The aim here is to find the biaxial strain in the (10-10) plane at which In2SbAs (R3m) has a mean nearest-neighbour distance of 2.672 Å, give or take 0.001 Å. Each run uses PBEsol in the unnamed code. Runs can be done only at -1, -0.5, 0, +0.5 and +1 %, and at no other settings.

At 0 %, the first result is 2.685 Å. So far the result is too high, and stretching a crystal usually moves its atoms apart. That points to -1 %, and the run there gives 2.672 Å. That is within tolerance of the target, so the search stops here after two runs.